Among 13 silicon-doped crystals, the task is to identify a crystal whose substitution energy equals 1.3 eV within 0.2 eV. Each candidate in turn is calculated with r2SCAN+rVV10 in the unnamed plane-wave code.

Earlier calculations give the change in volume per atom for each candidate, as shown in the following table.

\begin{tabular}{lrrr}
\hline
candidate & crystal structure & defect & change in volume (\%) \\
\hline
BN & zinc blende & Si-doped, cell of 54 atoms & 2.3 \\
Ca2SnO4 & Pbam & Si-doped, cell of 28 atoms & -3.8 \\
GeBi2Te4 & R-3m & Si-doped, cell of 28 atoms & -2.7 \\
InS & Pnnm & Si-doped, cell of 32 atoms & 4.7 \\
CdGeP2 & I-42d & Si-doped, cell of 32 atoms & 0.5 \\
TaGaCd2P4 & Pmm2 & Si-doped, cell of 32 atoms & -0.1 \\
GaInSbAs & Pmm2 & Si-doped, cell of 32 atoms & 0.2 \\
AlGa2In3N6 & Cm & Si-doped, cell of 36 atoms & -0.6 \\
Cu2ZnSnSe4 & I-42m & Si-doped, cell of 32 atoms & -0.5 \\
Mg2AlIn & P2/m & Si-doped, cell of 32 atoms & -0.4 \\
GeSb4Te7 & P-3m1 & Si-doped, cell of 48 atoms & -1.8 \\
InSe & R3m & Si-doped, cell of 28 atoms & -1.0 \\
LiNbO3 & R3c & Si-doped, cell of 40 atoms & -0.4 \\
\hline
\end{tabular}

Among silicon-doped crystals, earlier results show that those with a larger change in volume per atom mostly also have a higher substitution energy. This trend guided the choice of candidates.

The first candidate is Si-doped BN, and its substitution energy comes out as 5.4 eV. The value exceeds the target, and the search therefore moves to a smaller change in volume per atom. For Si-doped GeBi2Te4, with a change in volume per atom of −2.7 %, the result is 1.3 eV. Since this lies within the tolerance, the crystal in question is the one sought, and the search stops after two runs.